Question: which of these 12 crystals of three elements reaches an effective electron mass of 0.382 mₑ, within 0.020 mₑ? I answer it by calculating candidates one by one with PBE+D3(BJ) in SIESTA.

For each candidate I already know the band gap from earlier calculations:

```
candidate  structure  band gap (eV)
Mg3HgO4         Cmmm           0.84
Li2CuBr3       P-3m1           2.38
Na2CO3      P6_3/mmc           3.38
AlIn7P8        P-42m           0.98
MgGeO2        P2_1/m           2.02
CaMg3H8         Immm           2.74
In4Se3S           Cm           0.33
MgZn2O3        I-4m2           1.59
Li5BrCl4      I4/mmm           6.07
Al2AsP           R3m           1.38
NaLi3Br4       Pm-3m           4.89
MgGeN2          R-3m           2.12
```

Among crystals of three elements, a larger band gap has mostly gone with a larger effective electron mass in earlier results, and this guides my choice. I begin with NaLi3Br4 and get an effective electron mass of 0.330 mₑ. Since that falls short, I pick Li5BrCl4, with the larger band gap of 6.07 eV. Its result is 0.381 mₑ. This is the crystal I was looking for, found after two runs.